**Finding the biaxial strain in the (110) plane that gives TiPt3 (Cu3Au type) a target volume per atom**

We ask at which biaxial strain in the (110) plane the volume per atom of TiPt3 (Cu3Au type) reaches 15.24 Å³, within 0.01 Å³. We answer this with PBE calculations in SIESTA 5.4.2. Calculations are available only at -0.5, 0, +0.5 and +1 %.

We start at 0 %. This gives 15.33 Å³. The result to date is too high. The next step follows from the fact that stretching a crystal usually gives it more volume. Setting -0.5 % gives 15.24 Å³. With this result inside the tolerance, the search stops.